This search asks which of 9 crystals that contain cadmium reaches an effective electron mass of 0.38 mₑ, within 0.01 mₑ. We use optB88-vdW in CP2K and calculate one candidate at a time.

We begin with what earlier calculations tell us: the band gap of every candidate, shown in the table below.

```
candidate,structure,band gap (eV)
Y2CdS4,spinel,1.11
CdF2,fluorite,2.93
Al2CdS4,spinel,2.45
CdSe,wurtzite,0.43
Zn3CdTe4,P3m1,0.67
CdSnO2,P4/nmm,1.05
Zn3CdSeS3,P3m1,1.16
CsLuCdS3,Cmcm,2.55
Zn3CdSeS3,Cm,1.30
```

A useful guide here comes from earlier results for crystals that contain cadmium. In these, a larger band gap is mostly found together with a larger effective electron mass, and we chose candidates accordingly.

We begin the search with Zn3CdSeS3 (P3m1) and obtain an effective electron mass of 0.12 mₑ.

That lies below the target, so we move to Al2CdS4, which has a larger band gap of 2.45 eV. The calculation gives 0.17 mₑ.

That is too low. The next candidate should have a larger band gap, so we choose CdF2, with 2.93 eV, and obtain 0.38 mₑ.

So this is the crystal that was sought, and the search ends at this point.